The pressure at which the band gap of Zr2HfGeO8 (Amm2) reaches 2.66 eV within 0.01 eV is sought. It is determined by PBEsol calculations with CP2K 2026.2. Relaxation of the crystal structures had been carried out with r2SCAN in advance. Only 0, 1.5, 3, 4.5 and 6 GPa are supported as settings for new runs.

The first run, at 0 GPa, gives 2.57 eV. A result below the target was obtained at the very first setting, which lay at one end of the range. Only one direction was therefore left open, and 1.5 GPa was run next, giving 2.60 eV. Linear estimation from the last two runs gives about 4.5 GPa. The run is made at 4.5 GPa, the closest available, with the result 2.66 eV. With this, 2.66 eV is matched within the tolerance after three runs, and the search is closed.